Question: which of 12 crystals of four elements has a maximum zone-centre phonon frequency without LO shift of 716.3 cm⁻¹, within 20.0 cm⁻¹? The maximum zone-centre phonon frequency without LO shift is calculated with PBE in the unnamed code, one candidate at a time.

The table lists the mean nearest-neighbour distance of each candidate, as known from earlier calculations.

```
candidate	structure	mean nearest-neighbour distance (Å)
Sc2Co3Ru3C2	P-4m2	2.12
Ca2TaTlO6	P4/mmm	2.17
Cs3La3Si2Cl4	Cc	3.07
SrLi2Ta2S7	I4/mmm	2.49
Be3CdTe2S2	R3m	2.32
VGe2SbO6	Amm2	1.87
Sc2GaInN4	P3m1	2.07
KLaTi2O6	Fm-3m	2.13
Sr2HfTiO6	Pmm2	2.09
ZrTiPb2O6	Pmm2	2.04
Na2MnFeF6	C2/m	2.15
GaInAsP	P-4m2	2.50
```

The choice is guided by earlier results for crystals of four elements: a larger mean nearest-neighbour distance has mostly come with a lower maximum zone-centre phonon frequency without LO shift.

Be3CdTe2S2 comes first. Its maximum zone-centre phonon frequency without LO shift is 584.7 cm⁻¹. To go up, the next choice is Sc2Co3Ru3C2, whose mean nearest-neighbour distance of 2.12 Å is smaller. It gives 689.6 cm⁻¹. From the last two results, a straight line points to a mean nearest-neighbour distance near 2.07 Å. Sc2GaInN4 is nearest among those left, with 2.07 Å, and gives 638.1 cm⁻¹. The result for Sc2GaInN4 moved away from the target, against the rule of thumb, so mean nearest-neighbour distance is not all that counts. The search goes on. Since the result falls short of the target, the next candidate is chosen with a smaller mean nearest-neighbour distance. This is VGe2SbO6, with a mean nearest-neighbour distance of 1.87 Å, and its calculation yields 870.9 cm⁻¹. Linear estimate: a mean nearest-neighbour distance of about 2.00 Å. Nearest remaining candidate ZrTiPb2O6 (2.04 Å), result 729.4 cm⁻¹. This is the crystal that was wanted, and the search ends.